Calculations with mBJ in VASP are used to find which of 9 crystals that contain lead has a minimum direct gap of 1.73 eV to within 0.07 eV, treating one candidate at a time. Structural relaxation had been performed separately, with PBEsol, before the values reported here were computed. The mean atomic mass is already known for each candidate and is listed in the following table.

| candidate | structure | mean atomic mass (u) |
|---|---|---|
| ZnPbSeS | P3m1 | 95.90 |
| MgZnPbS3 | P3m1 | 65.51 |
| HgPbS2 | P3m1 | 117.98 |
| CdPbSeS | P3m1 | 107.66 |
| SrTi2PbO6 | Amm2 | 48.65 |
| Cs2SnPbI6 | P4/m | 135.31 |
| ZrSnPb2O6 | Fm-3m | 72.03 |
| HgPbSeS | P3m1 | 129.71 |
| Pb2O3 | P2_1/c | 92.48 |

The choice of the next candidate is guided by earlier results for crystals that contain lead, in which a higher mean atomic mass is mostly accompanied by a smaller minimum direct gap. The first calculation concerns SrTi2PbO6. Its minimum direct gap comes out at 2.99 eV. This is above the target, so a crystal with a higher mean atomic mass is taken next. The choice is Pb2O3, whose mean atomic mass is 92.48 u, and it gives 1.74 eV. The crystal thus meets the target of 1.73 eV, and the search concludes.